From a set of 10 crystals of four elements, a crystal with a volume per atom of 22.1 Å³ is sought, with a tolerance of 0.4 Å³. The volume per atom is computed for one candidate at a time using MACE-MPA-0 in MACE. Each candidate is listed below together with its mean atomic mass, which is already known.

```
candidate    structure  mean atomic mass (u)
K2Na2H3Cl       I4/mmm                  20.3
Ti12In2SiSn      P-6m2                  59.4
SrCaNi4As4        C2/m                  66.2
NaYBiI          P4/mmm                 111.9
LaTi2NbO7         Cmcm                  40.0
Zn2InAgSe4          Cm                  83.7
AlIn5PN5          P3m1                  58.5
Mg3Zn2CdSe6       P31m                  65.8
Ga2B2Sb3As          Pm                  75.2
BaNaPdH3      P6_3/mmc                  45.0
```

Among crystals of four elements, a higher mean atomic mass has mostly been found together with a larger volume per atom in earlier results, and the search is directed accordingly.

1. The first candidate is Ti12In2SiSn, whose volume per atom comes out as 17.4 Å³.
2. As the result is too low, a candidate with a higher mean atomic mass is taken next. For Zn2InAgSe4 (83.7 u), the calculation gives 26.3 Å³.
3. A straight line through the last two results places the target at a mean atomic mass of about 72.2 u. Of the remaining candidates, Ga2B2Sb3As comes closest, at 75.2 u, and gives 22.3 Å³.

This is the crystal that was sought, and the search concludes here.